For Si15Ge (Amm2), the biaxial strain in the (010) plane is varied until the band gap is within 0.030 eV of 0.453 eV. The runs use rSCAN in VASP 6.6.1. Geometries come from a prior relaxation with PBEsol. The available settings are limited to -2.4, -1.6, -0.8 and 0 %.

A first run at 0 % yields 0.736 eV. The first run used the setting at one end of the range. Its value was too high. Only settings on one side are left, so -1.6 % is next. It gives 0.470 eV. This meets the target within the tolerance. The search ends after two runs.